Selecting from crystals of two elements by density

Find which of 12 crystals of two elements has a density within 0.400 g/cm³ of 2.510 g/cm³. Each candidate is calculated in turn, using SevenNet-l3i5 in SevenNet.

Known values of mean atomic mass for the candidates:

\begin{tabular}{lrr}
\hline
candidate & structure & mean atomic mass (u) \\
\hline
PdPt2 & CdI2 type & 165.53 \\
Co5Cu & C2/m & 59.70 \\
SiGe & P-6m2 & 50.36 \\
TiCo & WC type & 53.40 \\
Co3Cu5 & P-6m2 & 61.82 \\
TiS & WC type & 39.96 \\
ZrMn2 & P6\_3/mmc & 67.03 \\
Ni3Pd & P2\_1/m & 70.62 \\
SrTl & CsCl type & 146.00 \\
GeO2 & P6\_3/mmc & 34.88 \\
In2O3 & R-3c & 55.53 \\
Fe2W & P6\_3/mmc & 98.51 \\
\hline
\end{tabular}

For crystals of two elements, earlier results show the density is mostly higher where the mean atomic mass is higher. That points the way. The calculation for Fe2W, taken first, gives 13.395 g/cm³. Above target, so the next candidate has a lower mean atomic mass. This is GeO2, at 34.88 u, giving 2.720 g/cm³. This is the crystal we were looking for, so the search ends here.